**Selecting from films that contain indium by surface energy**

Aim of this series: pick out, from 15 films that contain indium, a crystal with a surface energy of 1.6 J/m² within 0.1 J/m², calculating one candidate at a time with r2SCAN in the unnamed code. Earlier calculations had given the mean nearest-neighbour distance for every candidate. These values are listed below.

```json
[
  {"candidate": "AlGaIn2P4(010)", "crystal structure": "Cm", "film": "8.0 Å", "mean nearest-neighbour distance (Å)": 2.3895},
  {"candidate": "InAg2BS4(100)", "crystal structure": "I-4", "film": "8.3 Å", "mean nearest-neighbour distance (Å)": 2.1177},
  {"candidate": "LaInO(100)", "crystal structure": "P4/nmm", "film": "8.1 Å", "mean nearest-neighbour distance (Å)": 2.5368},
  {"candidate": "Al2GaIn2As5(11-20)", "crystal structure": "R3m", "film": "8.3 Å", "mean nearest-neighbour distance (Å)": 2.4892},
  {"candidate": "Y2GaInN4(11-20)", "crystal structure": "R-3m", "film": "6.7 Å", "mean nearest-neighbour distance (Å)": 2.1009},
  {"candidate": "GaIn(110)", "crystal structure": "CsCl type", "film": "15.0 Å", "mean nearest-neighbour distance (Å)": 3.0018},
  {"candidate": "In4AsP3(11-20)", "crystal structure": "P3m1", "film": "6.3 Å", "mean nearest-neighbour distance (Å)": 2.5416},
  {"candidate": "InAs(110)", "crystal structure": "zinc blende", "film": "6.6 Å", "mean nearest-neighbour distance (Å)": 2.6328},
  {"candidate": "GaIn4Sb3As2(010)", "crystal structure": "Cm", "film": "6.7 Å", "mean nearest-neighbour distance (Å)": 2.6498},
  {"candidate": "La2GaIn(110)", "crystal structure": "P4/mmm", "film": "10.7 Å", "mean nearest-neighbour distance (Å)": 3.2765},
  {"candidate": "Sc2InN3(010)", "crystal structure": "Immm", "film": "6.9 Å", "mean nearest-neighbour distance (Å)": 2.2302},
  {"candidate": "GaIn5N6(10-10)", "crystal structure": "P31m", "film": "5.2 Å", "mean nearest-neighbour distance (Å)": 2.0352},
  {"candidate": "La2InNi2(100)", "crystal structure": "P4/mbm", "film": "15.0 Å", "mean nearest-neighbour distance (Å)": 2.6958},
  {"candidate": "InNiPdSb(100)", "crystal structure": "Pmn2_1", "film": "5.5 Å", "mean nearest-neighbour distance (Å)": 2.5377},
  {"candidate": "In3AsP2(100)", "crystal structure": "Imm2", "film": "8.4 Å", "mean nearest-neighbour distance (Å)": 2.5472}
]
```

Guide for the choice: in earlier results for films that contain indium, those with a larger mean nearest-neighbour distance mostly had a lower surface energy.

A first calculation on La2GaIn(110) gave a surface energy of 0.9 J/m².

Too low, so a crystal with a smaller mean nearest-neighbour distance was taken next: La2InNi2(100) (mean nearest-neighbour distance 2.6958 Å). It gave 1.1 J/m².

Result too low. Moved to a smaller mean nearest-neighbour distance with Sc2InN3(010) (2.2302 Å): 1.2 J/m².

Since the value was too low, the next candidate needed a smaller mean nearest-neighbour distance. GaIn5N6(10-10), at 2.0352 Å, was run and gave 1.6 J/m².

Its result lay within the tolerance, so this was the crystal looked for. The search ended after four runs.